**Finding the share of N replaced by P that gives ZrN (NiAs type) the required lattice parameter a**

To find the share of N replaced by P that gives ZrN (NiAs type) a lattice parameter a of 3.253 Å (within 0.008 Å), we ran a series of PBE calculations in Quantum ESPRESSO. For this question, the choice is limited to 0, 5.56, 12.5 and 25 %, since those are the only settings at which runs are possible.

We start at 25 %. This gives 3.272 Å. Starting from an extreme setting, the first result was too high. Settings on that side are exhausted by definition, so we move inward to 12.5 %. The result there is 3.270 Å. Since the last step moved toward the target without reaching it, we go further, to 0 %, and obtain 3.199 Å. Between 0 % and 12.5 % the value crosses the target, so we run at 5.56 % and get 3.229 Å. The search ends without a match. Settings 5.56 % and 12.5 % are adjacent and bracket the target of 3.253 Å, yet both miss the tolerance. Of the two, 12.5 % comes closest with 3.270 Å. Interpolating linearly between them puts the target at roughly 9.6 %.